The aim is to find, among 9 sheets that contain iodine, one with an in-plane Young's modulus of 15.7 N/m to within 0.5 N/m. Each candidate is calculated in turn with SevenNet-l3i5 in SevenNet 0.13.0.

Earlier calculations already provide the mean nearest-neighbour distance for every candidate, listed here.

```
candidate,mean nearest-neighbour distance (Å)
BaIBr,3.3470
SnIBr,3.0892
ZrHfI2N2,2.4594
GeIBr,2.9223
MnI2,2.9166
PbIBr,3.1497
CdI2,3.0384
SrIBr,3.1706
MgI2,2.9506
```

Earlier results for sheets that contain iodine show that those with a larger mean nearest-neighbour distance mostly have a lower in-plane Young's modulus. This guides the choice of candidates. The first result, for ZrHfI2N2, is 100.2 N/m. This is too high, so the next candidate has a larger mean nearest-neighbour distance: SrIBr, with 3.1706 Å. It gives 12.8 N/m. From the last two results, a linear estimate points to a mean nearest-neighbour distance of roughly 3.1470 Å. Among those left, PbIBr is closest with 3.1497 Å. It returns 13.1 N/m. Too low. The next choice is CdI2, whose mean nearest-neighbour distance of 3.0384 Å is smaller, and its result is 16.2 N/m. The target is met by CdI2, at 16.2 N/m.